Selecting a crystal with a target band gap from crystals that contain sulfur

From 12 crystals that contain sulfur, a crystal with a band gap of 1.87 eV, within 0.10 eV, was sought. Each candidate was calculated individually with TASK in GPAW. Before the properties were calculated, each structure had been relaxed at the LDA level. Known values of the mean atomic mass for all candidates were as follows.

| candidate | structure | mean atomic mass (u) |
|---|---|---|
| Na3PS4 | P-42_1c | 28.5 |
| CdS | zinc blende | 72.2 |
| Mg6SeS5 | P3m1 | 32.1 |
| ZrHf2TiS8 | P-42m | 62.7 |
| GeS2 | I-42d | 45.6 |
| Cd6Te3SeS2 | Cm | 100.0 |
| Cd6SeS5 | P3m1 | 76.1 |
| Hg6SeS5 | P3m1 | 120.2 |
| SnS2 | I-42d | 60.9 |
| Cd2TeS | P-4m2 | 96.1 |
| Hg6Te3SeS2 | Cm | 144.1 |
| SiS2 | I-42d | 30.7 |

Among crystals that contain sulfur, earlier results showed that the band gap was mostly smaller where the mean atomic mass was higher, and candidates were chosen accordingly.

The search began with Cd6SeS5, which gave 2.32 eV.

The next candidate, Cd2TeS, was chosen for its higher mean atomic mass of 96.1 u, because the previous value was too high. It gave 1.88 eV.

This matched the target of 1.87 eV within the tolerance, so this crystal was the one being looked for.